Which of 9 crystals that contain aluminium has a minimum direct gap of 1.3 eV, within 0.2 eV? The minimum direct gap is calculated with PBEsol in GPAW, one candidate at a time. For each candidate, the volume per atom is already available from previous calculations.

| candidate | structure | volume per atom (Å³) |
|---|---|---|
| Al5Ga2InSb2As6 | Pm | 24.97 |
| YAlO3 | Imma | 10.12 |
| Al4AsP3 | Cm | 21.10 |
| AlGaInAs3 | Imm2 | 24.58 |
| AlTlSe2 | I4/mcm | 25.18 |
| Ga3AlN4 | P3m1 | 11.51 |
| LaLuAl2O6 | Imm2 | 10.48 |
| Al3InAs2P2 | Pmm2 | 22.83 |
| K2AlTlBr6 | Fm-3m | 34.19 |

In earlier results for crystals that contain aluminium, the volume per atom and the minimum direct gap mostly move in opposite directions: a larger volume per atom comes with a smaller minimum direct gap. The search uses this. The search starts with AlTlSe2, which gives 0.3 eV. The result falls short of the target. The next candidate should have a smaller volume per atom, and Al4AsP3, at 21.10 Å³, is chosen. It yields 1.6 eV. The last two results, taken on a straight line, point to a volume per atom near 22.04 Å³. The next candidate is therefore Al3InAs2P2, at 22.83 Å³, which gives 1.3 eV. This crystal is the one sought, and the search ends.